I wanted to find, among 14 crystals that contain tungsten, one with a maximum zone-centre phonon frequency without LO shift of 1025.8 cm⁻¹ give or take 20.0 cm⁻¹. Each candidate was calculated in turn with r2SCAN in the unnamed plane-wave code.

I collected the mean nearest-neighbour distance of the candidates from earlier calculations in this table:

| candidate | structure | mean nearest-neighbour distance (Å) |
|---|---|---|
| WMoO6 | P4mm | 1.80 |
| Al5RhWMo | P4/mmm | 2.70 |
| NbNiWMo | F-43m | 2.70 |
| AlIr2W | P4/mmm | 2.63 |
| NbW2CN2 | P-6m2 | 2.19 |
| NbW3 | P4/mmm | 2.77 |
| WSi3C4 | P3m1 | 1.90 |
| Sr2MgWO6 | I4/m | 2.07 |
| VWN2 | Imm2 | 2.11 |
| HfWN2 | P-6m2 | 2.20 |
| TiWC2 | Pmm2 | 2.17 |
| W2SiGe | P-6m2 | 2.52 |
| ZrAl6W | P4/mmm | 2.73 |
| ZrWN | P3m1 | 2.17 |

In earlier results for crystals that contain tungsten, the ones with a larger mean nearest-neighbour distance mostly had a lower maximum zone-centre phonon frequency without LO shift, which is what I used here.

First I calculated AlIr2W and got 371.7 cm⁻¹. The value is too low, so WMoO6 is tried next for its smaller mean nearest-neighbour distance of 1.80 Å. It gives 1029.3 cm⁻¹. This is the one, and the search ends here.